Adjusting the share of Te replaced by S to reach a wanted effective hole mass in W3MoTe4Se4 (Pm)

The effective hole mass of W3MoTe4Se4 (Pm) depends on the share of Te replaced by S. We look for the share of Te replaced by S at which it equals 1.08 mₑ, within 0.01 mₑ. All runs use r2SCAN+rVV10 in VASP. The crystal structures were relaxed beforehand with PBE+D3(BJ). The allowed settings are 0, 25, 50 and 75 %, and no others.

Start with a run at 75 %. This gives 0.83 mₑ. A first result below the target at the outermost setting leaves only one direction open. The search therefore turns to 25 % and finds 1.02 mₑ. From the last two points, a straight line predicts the target at roughly 9 %. We choose 0 %, which is closest. The result is 1.07 mₑ. The tolerance is met. The search took three runs.